Task: among 12 crystals that contain zirconium, find one whose transverse speed of sound is 2.312 km/s, within 0.080 km/s. Candidates are computed one after another. We use PET-MAD-S 1.6 in UPET. Below, each candidate appears with its known mean atomic mass.

| candidate | structure | mean atomic mass (u) |
|---|---|---|
| Zr4VC5 | R-3m | 48 |
| ZrTaV4 | F-43m | 79 |
| Zr2HfTa2N5 | R-3m | 79 |
| ZrSiSe | P4/nmm | 66 |
| ZrSiC2 | P6_3mc | 36 |
| ZrTaNb2N4 | P3m1 | 64 |
| Zr3TaC4 | Pm-3m | 63 |
| Zr2Nb3N5 | R-3m | 53 |
| Zr4Si7Ge | Cm | 53 |
| Zr2CN | Pmmm | 52 |
| ZrHfTiN3 | Imm2 | 60 |
| ZrCdN2 | P3m1 | 58 |

Earlier results for crystals that contain zirconium show a pattern. Those with a higher mean atomic mass mostly have a lower transverse speed of sound. This guides the choice.

The first candidate is ZrSiSe. Its transverse speed of sound comes out as 3.416 km/s.

This is too high. So a crystal with a higher mean atomic mass comes next. That is ZrTaV4, with a mean atomic mass of 79 u. It gives 2.271 km/s.

That is the crystal we wanted. The search took two runs.